## Search over biaxial strain in the (10-10) plane for the volume per atom of RbGeI3 (R3m)

The biaxial strain in the (10-10) plane at which RbGeI3 (R3m) has a volume per atom of 39.34 Å³ (tolerance 0.20 Å³) is determined from a series of PBEsol calculations with GPAW 26.7.0. Calculations are available only at -3, -1.5, 0, +1.5 and +3 %.

At -1.5 %, the calculation yields 38.59 Å³. It is known that stretching a crystal usually gives it more volume. As the value so far is too low, the search continued with +1.5 %. The result was 40.10 Å³. A straight line through the last two runs reaches the target at about 0.0 %. The nearest available setting is 0 %, which gives 39.30 Å³. The value of 39.30 Å³ at 0 % lies within the tolerance, and the search ends after three runs.

Runs are tabulated below in the sequence in which they were performed.

| strain (%) | volume per atom (Å³) |
|---|---|
| -1.5 | 38.59 |
| 1.5 | 40.10 |
| 0 | 39.30 |